For HfSi2SnO8 (I-4m2), which strain along [001] under uniaxial stress gives a minimum direct gap of 4.86 eV, to within 0.01 eV? Calculations with HSE06@PBE, run in GPAW, will tell us. Each crystal structure was first relaxed with PBEsol, and the calculations were then performed on the relaxed structures. The runs are restricted to -1.5, -1, -0.5 and 0 %, and no other settings can be used.

The first run, at 0 %, gives 4.76 eV.

At the extreme setting the value is too low. With no setting further out to try, the search has to continue on the opposite side, and -1 % is the next candidate. Its result is 4.83 eV.

A linear estimate from the last two runs puts the target at about -1.43 %. The nearest setting we can use is -1.5 %, giving 4.86 eV.

That is within the tolerance, so the search finishes after three runs.

All of the runs mentioned in this section are set out in the table below, in order of when they were carried out.

```
strain (%)  minimum direct gap (eV)
0                              4.76
-1                             4.83
-1.5                           4.86
```